The task is to find the share of I replaced by Br that gives CsSnI3 (cubic perovskite) a volume per atom of 41.21 Å³ within 0.40 Å³. Each run is a PBEsol calculation in GPAW. Only 0, 33.3, 66.7 and 100 % are available as settings for the runs.

I started at 100 %, which gives 38.62 Å³. The first result, taken at the outermost setting, was under the target. The search can only move one way from there, so 66.7 % followed, giving 41.29 Å³. With this result inside the tolerance, the search is complete after two runs. Interpolated, the exact target of 41.21 Å³ corresponds to about 67.7 %.